## Adjusting biaxial strain in the (100) plane to reach a chosen mean nearest-neighbour distance in InGe2SbTe5 (Cm)

Which biaxial strain in the (100) plane brings the mean nearest-neighbour distance of InGe2SbTe5 (Cm) to 2.8106 Å, within 0.0010 Å? Calculations with PBE, done in VASP, settle this. Only the settings 0, +1.5, +3 and +4.5 % can be computed.

The first run, at +3 %, gives 2.8016 Å.
The result lies below the target. A second run at +4.5 % is needed to find the direction. It gives 2.7931 Å.
The last two runs define a straight line. It meets the target near +1.4 %. The closest setting is +1.5 %, which gives 2.8100 Å.
The result is close enough to the target. No further run is needed.